**On the strain along [100] under uniaxial stress required for a given volume per atom of MnFe4Ni3Pd2 (P4mm)**

The question considered here is which strain along [100] under uniaxial stress gives MnFe4Ni3Pd2 (P4mm) a volume per atom of 12.574 Å³, to within 0.010 Å³. It is answered with PET-OMat-S calculations carried out in UPET. The set of settings at which calculations were possible is limited to 0, +0.75, +1.5 and +2.25 %.

The first calculation, at 0 %, gives 12.345 Å³.

At this stage the result is too low. It is known that stretching a crystal usually gives it more volume, and the search therefore moves to +0.75 %. This setting gives 12.377 Å³.

The direction was correct but the step too small. A further run at +1.5 % yields 12.493 Å³.

A linear estimate from the last two runs places the target near +2.02 %. The closest setting that can be used is +2.25 %, and there the value is 12.573 Å³.

The result is therefore within the tolerance, and the search concludes.

The complete sequence of runs is given in the table that follows, beginning with the earliest.

| strain (%) | volume per atom (Å³) |
|---|---|
| 0 | 12.345 |
| 0.75 | 12.377 |
| 1.5 | 12.493 |
| 2.25 | 12.573 |